Calculations with PET-MAD-S 1.6 in UPET 0.3.1 are used to locate the pressure at which the volume per atom of Ni2BrN (P3m1) reaches 12.801 Å³ to within 0.090 Å³. Runs are limited to 0, 5, 10, 15 and 20 GPa, and no intermediate settings are available.

A first calculation is made at 20 GPa and gives 12.265 Å³. Physically, pressure lowers the volume per atom. As the value so far is too low, the next run was made with 15 GPa, which yields 12.611 Å³.

Drawing a straight line through the two most recent points gives about 12.3 GPa for the target. The closest setting we can use is 10 GPa, and it yields 13.047 Å³. The target of 12.801 Å³ falls between the results obtained for 10 GPa and 15 GPa, two adjacent settings, and both miss it by more than the tolerance. The search therefore ends with 15 GPa as the closest setting, at 12.611 Å³. A straight line through the two results reaches the target near 12.8 GPa.